Using SevenNet 0.13.0 with SevenNet-0+D3(BJ), we change the strain along [001] under uniaxial stress for Li3AlMo2As2O14 (P-1) until its volume per atom lies within 0.020 Å³ of 11.373 Å³. Only -2.4, -1.2, 0, +1.2 and +2.4 % are available as settings for the runs.

The first run, at 0 %, gives 11.287 Å³. The value so far is too low. Since stretching a crystal usually gives it more volume, the next setting is +1.2 %, which gives 11.374 Å³. That meets the target 11.373 Å³ within the tolerance. Search complete after two runs.